### Isotropic strain required for a target energy above the undeformed crystal in CsPbBr3 (cubic perovskite)

This section finds, by LDA calculations in the unnamed plane-wave code, the isotropic strain at which the energy above the undeformed crystal of CsPbBr3 (cubic perovskite) comes within 1.0 meV/atom of 9.5 meV/atom. Calculations are available only at -3, -2.4, -1.8, -1.2 and -0.6 %.

The first run, at -0.6 %, gives 1.0 meV/atom.

It is known that the energy rises as the crystal is deformed further. As the value so far is too low, the search continued with -1.2 %. The result was 4.1 meV/atom.

A further step in the same direction, to -1.8 %, gives 9.5 meV/atom.

The deviation from the target 9.5 meV/atom is within the tolerance, so the search stops here.